Adjustment of biaxial strain in the (110) plane to set the in-plane stress of MgAg2SnSe4 (I-42m)

At which biaxial strain in the (110) plane does the in-plane stress of MgAg2SnSe4 (I-42m) come to 0.5 GPa, within 0.1 GPa? Runs with HSE06 in VASP were made to find out. The set of settings was fixed in advance at -1.5, -0.75, +0.75 and +1.5 %, so runs could be made at these values only.

The search began at +1.5 %, which gave 1.1 GPa. The next setting, +0.75 %, was chosen on the side indicated by the fact that more stretching needs more tensile stress, as the value so far was too high. It gave 0.6 GPa. The value lay within the tolerance, which ended the search.